For BaHf2PbO6 (P4/mmm), the shear strain between [100] and [001] giving a minimum direct gap of 3.50 eV, with a tolerance of 0.01 eV, was searched for. The calculations were carried out at the PBEsol level using VASP. Runs are available at 0, +1.8, +3.6 and +5.4 % only.

A first calculation was made at 0 %, yielding 3.54 eV. A value above the target was obtained in the first run, which used a setting at one end of the range. The search is therefore continued on the one remaining side, with +1.8 %. The result is 3.51 eV. The target of 3.50 eV is thus met within the tolerance, and the search is ended after two runs.